We sought, among 13 crystals with the Heusler structure, a crystal with a Debye temperature of 305 K to within 9 K. Candidates were calculated one after another with PBEsol using Quantum ESPRESSO.

As a starting point, the table below lists the mean nearest-neighbour distance of each candidate as obtained in earlier calculations.

| candidate | mean nearest-neighbour distance (Å) |
|---|---|
| Ga2IrRu | 2.60 |
| NaLi2Sb | 2.93 |
| Sc2NiPd | 2.77 |
| Ba2AuP | 3.36 |
| Ga2CoRu | 2.53 |
| LiIn2Ru | 2.78 |
| Ga2RhRu | 2.59 |
| LiIn2Ir | 2.79 |
| RuWMo2 | 2.69 |
| AlGaCo2 | 2.45 |
| LiAl2Pd | 2.62 |
| YScCu2 | 2.87 |
| CuRh2Sn | 2.65 |

Earlier results establish a tendency within crystals with the Heusler structure: those with a larger mean nearest-neighbour distance mostly have a lower Debye temperature. The candidates were chosen with this in mind.

1. For LiIn2Ir, the first candidate, the calculation yields 265 K.
2. As the result falls short of the target, we turned to a crystal with a smaller mean nearest-neighbour distance, namely RuWMo2 (2.69 Å), which yields 370 K.
3. Linear estimation from the two most recent results points to a mean nearest-neighbour distance of about 2.75 Å. Among the remaining crystals, Sc2NiPd, with 2.77 Å, is closest and gave 346 K.
4. The value lies above the target. The next candidate, LiIn2Ru, has a larger mean nearest-neighbour distance of 2.78 Å and gives 306 K.

This agrees with the target of 305 K within the tolerance, so this crystal is the one sought, identified after four runs.